Find, among 8 crystals of space group Cmm2, one with a band gap of 4.90 eV within 0.10 eV. Each candidate is calculated in turn with PBE0 in VASP 6.6.1. All crystal structures had first been relaxed with PBE.

Each candidate's mean atomic mass is available from the start:

| candidate | mean atomic mass (u) |
|---|---|
| TaCuAg2Te2S2 | 97 |
| Hf2GeSnO8 | 56 |
| ZrHfSn2O8 | 53 |
| ZrHfGe2O8 | 45 |
| In8Te6SeS | 112 |
| ZrHfSi2O8 | 38 |
| NaSc3HgSb2As2 | 84 |
| Zr2SiGeO8 | 34 |

Use the trend found earlier for crystals of space group Cmm2: a higher mean atomic mass mostly means a smaller band gap. We start with TaCuAg2Te2S2: 2.91 eV. Too low, so the next pick has a lower mean atomic mass: Hf2GeSnO8, 56 u, giving 4.74 eV. A straight line through the last two results puts the target at a mean atomic mass of about 52 u. Of the crystals left, ZrHfSn2O8 comes nearest (53 u), and it gives 4.85 eV. The search ends here: this crystal is the one sought, after three runs.